# Finding a chosen effective electron mass among crystals that contain zinc

Which of 15 crystals that contain zinc has an effective electron mass of 0.27 mₑ, within 0.01 mₑ? The effective electron mass is calculated for one candidate at a time. The calculations use LDA in CP2K 2026.2.

The table below shows the band gap for each candidate. These values come from earlier calculations.

```
candidate                 band gap (eV)
Zn7SeS6 (Imm2)                    1.755
ZnCd2HgTe4 (Pm)                   0.385
MgZn3Te2Se2 (P3m1)                0.332
ZnAlGaO4 (R3m)                    1.957
Mg5ZnSe6 (R3)                     2.114
Mg5ZnSe6 (C2/m)                   0.836
Zn8SeS7 (P3m1)                    1.533
Zn3Hg2SeS4 (Imm2)                 0.417
Zn3CdHgS5 (R3m)                   0.596
Na2Zn3Te4 (P-43m)                 1.010
Mg2ZnCl6 (C2/m)                   4.426
Zn2CdBr4F2 (I4/mmm)               1.471
ZnSiN2 (R-3m)                     2.268
KZnF3 (cubic perovskite)          3.673
MgZnCd2S4 (R3m)                   1.374
```

Earlier results for crystals that contain zinc show a trend. Those with a larger band gap mostly have a larger effective electron mass. This guides the choice. ZnSiN2 is calculated first. The result is 0.44 mₑ. Too high. The next candidate needs a smaller band gap. That is Mg5ZnSe6 (C2/m), at 0.836 eV. Its result is 0.27 mₑ. This crystal meets the target of 0.27 mₑ. The search is complete.